This section looks for a formation energy of -0.731 eV/atom, within 0.010 eV/atom, among 8 crystals of space group Cm that contain selenium. We compute the formation energy of each candidate separately, with PET-MAD-S 1.6 in UPET 0.3.1. Each candidate is listed below with its known mean atomic mass.

```
candidate    mean atomic mass (u)
Zn7Te5SeS                    86.2
ZnGaAuSe3                    94.8
Hg7Te5SeS                   153.8
Zn3Cd2PbSe6                  91.8
Cd4Pb4SeS7                   98.9
Mg10TeSe8S                   51.7
Cd7Te5SeS                   109.7
Pt2TeSe2S                   118.0
```

Among crystals of space group Cm that contain selenium, earlier results link a higher mean atomic mass to a higher formation energy in most cases. This guides the search.

We start with Mg10TeSe8S. The calculated formation energy is -1.443 eV/atom. The value falls short of the target. A higher mean atomic mass is called for. Cd7Te5SeS has 109.7 u and gives -0.626 eV/atom. A linear estimate from the last two results points to a mean atomic mass near 102.2 u. The closest remaining candidate is Cd4Pb4SeS7 (98.9 u). Its result is -0.653 eV/atom. The result is too high. We turn to a lower mean atomic mass and choose Zn3Cd2PbSe6 (91.8 u). It yields -0.734 eV/atom. This is the crystal that was looked for. The search took four runs.